**Search among crystals that contain sulfur by Young's modulus**

Which of 13 crystals that contain sulfur has a Young's modulus of 75 GPa, within 2 GPa? The Young's modulus is calculated for one candidate at a time with rev-vdW-DF2 in CP2K 2026.2. Known values of volume per atom, from earlier calculations, are collected in the table below for all candidates.

```
candidate,volume per atom (Å³)
HfPtS4 (P2/m),20.065
Hf3Se5S (P31m),24.387
PbS (NiAs type),27.946
Hg2SeS (P-4m2),28.717
TaMoS4 (P-6m2),18.532
TiS2 (CdI2 type),18.820
HfSnTe2S2 (Imma),28.116
Ge2TeS (P4/mmm),24.404
CdHgS2 (P3m1),26.272
Cd2SeS (P-4m2),27.745
HfPtSe2S2 (P2/m),22.011
Ge4TeSe2S (Pm),25.140
Zn2SeS (P-4m2),21.686
```

Guiding the choice is a trend seen in earlier results for crystals that contain sulfur: a larger volume per atom mostly goes with a lower Young's modulus.

The first candidate is HfPtSe2S2, with a Young's modulus of 54 GPa. For TaMoS4, chosen for its smaller volume per atom of 18.532 Å³ after a result that was too low, the calculation gives 89 GPa. Next is HfPtS4, with a volume per atom of 20.065 Å³, closest among the remaining candidates to the estimate of 19.924 Å³ from a straight line through the last two results. It gives 61 GPa. The last two results, joined by a straight line, point to a volume per atom of about 19.299 Å³. Taking TiS2 (18.820 Å³), the closest remaining, gives 76 GPa. With this crystal found, the search is complete after four runs.